Biaxial strain in the (100) plane that gives HfGeSn2O8 (Pmmm) the wanted mean nearest-neighbour distance

The goal is a mean nearest-neighbour distance of 2.002 Å for HfGeSn2O8 (Pmmm), within 0.002 Å. The setting varied is the biaxial strain in the (100) plane. Calculations use MACE-MPA-0 in MACE. Calculations are restricted to the settings -1.6, -0.8, 0, +0.8 and +1.6 %.

The first run is at -0.8 %. It gives 2.014 Å. The current value is too high. It is known that stretching a crystal usually moves its atoms apart. The search therefore moves to -1.6 %, which gives 2.003 Å. This meets the tolerance. The workflow ends the search.